# Target formation energy among crystals of space group I4/mmm

This page records a search among 12 crystals of space group I4/mmm for a formation energy of −0.81 eV/atom, with a tolerance of 0.07 eV/atom. Each candidate is calculated in turn with PBEsol in GPAW. Earlier calculations give the following mean nearest-neighbour distances for the candidates.

| candidate | mean nearest-neighbour distance (Å) |
|---|---|
| SrCa2F6 | 2.38 |
| ScCo2Si2 | 2.36 |
| LaSi2 | 2.47 |
| TaAl2Ni | 2.72 |
| Al8CoCu2Ru | 2.47 |
| Zr3RuN4 | 2.20 |
| Co2NiCu | 2.43 |
| VPt3 | 2.72 |
| Rb3CrCl6 | 2.58 |
| TiMo2 | 2.68 |
| LiAg3 | 2.82 |
| Al3Sn | 2.98 |

The choice is guided by earlier results for crystals of space group I4/mmm, in which candidates with a larger mean nearest-neighbour distance mostly have a higher formation energy.

1. We start with Zr3RuN4, which gives −1.35 eV/atom.
2. This is below the target, so we move to a crystal with a larger mean nearest-neighbour distance, namely ScCo2Si2 (2.36 Å), which gives −0.85 eV/atom.

That matches the target of −0.81 eV/atom, and the search stops after two runs.